Finding the biaxial strain in its plane at which Mo2SeS3 (single layer) reaches a target mean nearest-neighbour distance

We want a mean nearest-neighbour distance of 2.446 Å for Mo2SeS3 (single layer), within 0.001 Å. The setting to change is the biaxial strain in its plane. All runs are PBE calculations in CP2K. Only a fixed set of settings can be used. These are 0, +0.5, +1 and +2 %.

The first setting is 0 %. It gives 2.443 Å.

So far the result is too low. Because stretching a crystal usually moves its atoms apart, the next setting is +0.5 %. It gives 2.446 Å.

The value matches 2.446 Å within the tolerance, and no further run is needed.